A search of crystals of space group P2/m for a prescribed net spin moment per atom

Calculations with LDA in GPAW are used to find, among 8 crystals of space group P2/m, one with a net spin moment per atom of 1.59 μB within 0.07 μB. Each calculation treats a single candidate. The structures used here are those obtained earlier by relaxation with PBE. Earlier calculations provide the density of states near the Fermi level for all candidates. These values are collected below.

| candidate | DOS within 0.2 eV of the Fermi level (states/eV per atom) |
|---|---|
| Fe2NiPt | 0.917 |
| Fe2CoPd | 1.061 |
| IrMoTe2Se2 | 0.561 |
| FeCoNi | 0.902 |
| Co3PtTe4 | 0.915 |
| Fe2CoPt | 1.123 |
| Co3CuTe4 | 0.844 |
| Co5Ru | 1.579 |

In earlier results for crystals of space group P2/m, the density of states near the Fermi level and the net spin moment per atom mostly rise together, a higher density of states near the Fermi level corresponding to a larger net spin moment per atom. This trend directs the search. For IrMoTe2Se2, the first candidate, the calculation gives 0.08 μB. This is too low, so a crystal with a higher density of states near the Fermi level is taken next: Fe2CoPd, with a density of states near the Fermi level of 1.061 states/eV per atom. It gives 1.85 μB. Joining the two most recent results by a straight line indicates a density of states near the Fermi level of about 0.988 states/eV per atom. Among those left, Fe2NiPt (0.917 states/eV per atom) lies nearest and gives 1.57 μB. The crystal thus meets the target of 1.59 μB, and no further candidate is examined.